Looking through crystals that contain rubidium to match a required band gap

The question was which of 11 crystals that contain rubidium would reach a band gap of 8.8 eV, to within 0.2 eV. To answer it, the band gap was calculated for one candidate after another with mBJ, using VASP. For the geometry, structures that had previously been relaxed with PBEsol were used.

For all candidates, the mean atomic mass was already available, as shown in the table.

```json
[
  {"candidate": "Rb2PtS2", "structure": "Immm", "mean atomic mass (u)": 86},
  {"candidate": "RbHClF", "structure": "Ima2", "mean atomic mass (u)": 35},
  {"candidate": "Rb4SrMgZn2F12", "structure": "I4/mmm", "mean atomic mass (u)": 41},
  {"candidate": "Rb2Se3N2O3", "structure": "Pm", "mean atomic mass (u)": 48},
  {"candidate": "Rb2PtCl4", "structure": "P4/mmm", "mean atomic mass (u)": 73},
  {"candidate": "RbYS2", "structure": "R-3m", "mean atomic mass (u)": 60},
  {"candidate": "RbTlAu2O4", "structure": "Amm2", "mean atomic mass (u)": 93},
  {"candidate": "Rb2SrZnF6", "structure": "P4/mmm", "mean atomic mass (u)": 44},
  {"candidate": "Rb2Se2SN2O3", "structure": "Pm", "mean atomic mass (u)": 44},
  {"candidate": "Rb2PtI6", "structure": "Fm-3m", "mean atomic mass (u)": 125},
  {"candidate": "RbLuTe2", "structure": "I4/mcm", "mean atomic mass (u)": 129}
]
```

Among crystals that contain rubidium, a higher mean atomic mass had mostly come with a smaller band gap in earlier results, so this trend was followed when picking candidates.

1. For the first candidate, Rb2PtI6, the band gap was 0.8 eV.
2. This was too low, so a crystal with a lower mean atomic mass was chosen next: RbHClF, whose mean atomic mass was 35 u. It gave 8.8 eV.

This was the crystal that was being looked for, so the search ended.